### Matching a target mean nearest-neighbour distance within crystals of space group R3

Which of 13 crystals of space group R3 has a mean nearest-neighbour distance of 2.47 Å, within 0.02 Å? You calculate the mean nearest-neighbour distance for one candidate at a time with PBEsol in VASP 6.6.1.

The table gives the mean atomic mass, already known, for every candidate.

| candidate | mean atomic mass (u) |
|---|---|
| Fe2SnPbO6 | 53 |
| NaLiTaNbO6 | 40 |
| TiCo2BiO6 | 47 |
| Ta3V3GaGe | 105 |
| Na2BiSbO6 | 47 |
| AlBiO3 | 57 |
| Lu3GaO6 | 69 |
| TiCu2SnO6 | 39 |
| ScAl2InSe6 | 69 |
| Al5BN6 | 19 |
| Zn5CdO6 | 45 |
| V3Al3P8 | 34 |
| Nb3V3CoRh | 74 |

The choice follows a trend from earlier results for crystals of space group R3. Where the mean atomic mass is higher, the mean nearest-neighbour distance is mostly larger as well.

TiCu2SnO6 comes first, with a mean nearest-neighbour distance of 1.97 Å. Since the value falls short of the target, Lu3GaO6 comes next, with a higher mean atomic mass of 69 u. It gives 2.07 Å. Too low, so you choose Ta3V3GaGe, whose mean atomic mass is higher at 105 u. The calculation gives 2.53 Å. The value is too high. Next is Nb3V3CoRh, whose mean atomic mass of 74 u is lower, and the result is 2.48 Å. The value is close enough to 2.47 Å, so this crystal is the answer.